**Search among crystals of four elements for a given elastic constant C12**

Among 11 crystals of four elements, we look for one with an elastic constant C12 of 42.1 GPa, to within 4.0 GPa. Candidates are calculated one after another with MACE-MPA-0 in MACE. Previous calculations provide the volume per atom of all candidates. They are collected in the following table.

```
candidate    structure  volume per atom (Å³)
KAg2PS4          I-42m                 23.42
LaYSc2O6         P-3m1                 14.54
Y2ScAlN4          R-3m                 12.31
ZrHfCO             R3m                 12.46
Ba3ZrPb2O9       P-3m1                 16.09
ScAl5Ag6O12      P-31m                 11.95
AlGaAg2S4          I-4                 21.98
SrCdSn2O6           R3                 14.36
Mg2Cd4Se3S3      P-3m1                 21.24
HfNbGe2O8          I-4                 10.42
Sc2FeBiO6           R3                 12.79
```

Within crystals of four elements, earlier results show that candidates with a larger volume per atom mostly have a lower elastic constant C12. The next candidate is chosen accordingly.

The search begins with ScAl5Ag6O12, which gives 87.1 GPa. The value is above the target. The next candidate, Ba3ZrPb2O9, has a larger volume per atom of 16.09 Å³ and yields 74.8 GPa. Too high. Next is a crystal with a larger volume per atom, namely Mg2Cd4Se3S3 (21.24 Å³), which gives 44.7 GPa. This crystal meets the target 42.1 GPa within the tolerance, so it is the one sought. The search ends after three runs.